# The density of Al8Cu3Ir (C222) as a function of biaxial strain in the (001) plane

The question is which biaxial strain in the (001) plane gives Al8Cu3Ir (C222) a density of 5.38 g/cm³, within 0.01 g/cm³. Runs at several settings with PBE in VASP answer it. For reference, the available settings are 0, +1, +2 and +3 %, and no others.

At 0 %, the first calculation yields 5.44 g/cm³. The current value is too high. From physics, stretching a crystal usually lowers its density, so the search steps to +2 %. This gives 5.33 g/cm³. The last two points define a straight line that meets the target at about +1.1 %. At +1 %, the closest available setting, the value is 5.38 g/cm³. This lies within the tolerance, so the search ends after three runs.